We search for the pressure that sets the volume per atom of Si3Sn3P8 (P-6) to 23.905 Å³ within 0.040 Å³. Each run uses PBEsol in VASP 6.6.1. Calculations are available only at 0, 0.5, 1, 1.5 and 2 GPa.

The initial setting is 0 GPa. It yields 24.620 Å³.

The current result is too high. It is known that pressure lowers the volume per atom. This points to 0.5 GPa, which yields 24.398 Å³.

A linear estimate places the target near 1.61 GPa. The closest available setting is 1.5 GPa. The run gives 23.978 Å³.

The change moved toward the target but fell short. The next run goes further, to 2 GPa. This yields 23.776 Å³.

The closest result, 23.978 Å³, comes from 1.5 GPa. It still lies outside the tolerance. The target of 23.905 Å³ lies between the results of the neighbouring settings 1.5 GPa and 2 GPa. A linear interpolation between them gives about 1.68 GPa. No setting therefore satisfies the target.